We want to find the strain along [001] under uniaxial stress at which Al2O3 (C2/m) has a band gap of 4.647 eV, give or take 0.010 eV. To get there, we run PBEsol in VASP. Keep in mind that the choices are -2.4, -1.2, 0, +1.2 and +2.4 %. We can't do a run at any other setting.

Our first run is at 0 %, and it comes out at 4.536 eV.
The value is below the target, but one run doesn't tell us which way to move. At +1.2 % we get 4.473 eV.
The linear estimate from the last two runs puts the target at about -2.1 %. At -2.4 %, the nearest option, we get 4.650 eV.
That lands inside the tolerance around the target of 4.647 eV, so we stop.